## Ionisation energy of films with (110) faces that contain oxygen: selection of a candidate

This section searches 9 films with (110) faces that contain oxygen for an ionisation energy of 6.645 eV, with a tolerance of 0.200 eV. The ionisation energy of each candidate is computed in turn with VASP at the HSE06 level. All structures used here had previously been relaxed with PBEsol. From earlier calculations, the band gap of each candidate is known. The values are given in the following table.

\begin{tabular}{lrrr}
\hline
candidate & crystal structure & film & band gap (eV) \\
\hline
TiSiO4(110) & Imm2 & 4.9 Å & 1.71 \\
Ta2O5(110) & Cmmm & 11.1 Å & 3.85 \\
La2YCu3O6(110) & C2/m & 7.2 Å & 3.65 \\
ThSiO4(110) & – & 13 Å, O at the surface & 5.92 \\
SiO2(110) & – & 11 Å, O at the surface & 5.46 \\
NaHO(110) & P2\_1/m & 9.4 Å & 4.26 \\
MgO(110) & rock salt & 22.3 Å & 3.55 \\
SiGeO4(110) & I4\_1md & 4.3 Å & 5.01 \\
KTi2AlO6(110) & Amm2 & 4.3 Å & 4.86 \\
\hline
\end{tabular}

The choice was guided by earlier results for films with (110) faces that contain oxygen, in which a larger band gap mostly comes with a higher ionisation energy. The search begins with NaHO(110), which gives 5.506 eV. Since the value is too low, the next candidate should have a larger band gap. SiO2(110) (5.46 eV) is chosen and gives 9.380 eV. A straight line through the last two results puts the target at a band gap of about 4.61 eV. Of the crystals left, KTi2AlO6(110) comes nearest, at 4.86 eV, and gives 7.388 eV. Based on the results and the rule used to guide the search, the crystal sought should have a band gap between 4.26 eV and 4.86 eV. None of the remaining candidates falls within these limits, so the search was stopped. The nearest value came from KTi2AlO6(110) (7.388 eV).